For HfC (rock salt), which pressure gives a volume per atom of 12.304 Å³, to within 0.040 Å³? Calculations with PET-MAD-S 1.6, run in UPET, will tell us. The set of available settings is limited to 0, 4, 8 and 16 GPa.

A first run at 8 GPa yields 12.078 Å³. The value so far is too low. Since pressure lowers the volume per atom, the next setting should be 4 GPa, which gives 12.281 Å³. As this falls within the tolerance, we stop the search, having made two runs in total.